Sought: the biaxial strain in the (0001) plane at which Al3P2N (P3m1) has a strain normal to the plane of -0.72 %, within 0.10 %. Calculations with r2SCAN in VASP 6.6.1. Runs are possible only at -3, -1.5, +1.5 and +3 %.

The first run, at -1.5 %, gives 0.69 %. The value so far is too high. Since a crystal that is stretched in a plane usually gets thinner across it, the next setting is +3 %, which gives -1.36 %. By a straight line through the last two runs, the target lies at about +1.6 %. Run at +1.5 %, the nearest available: -0.69 %. The search is complete after three runs, as this result lies within tolerance.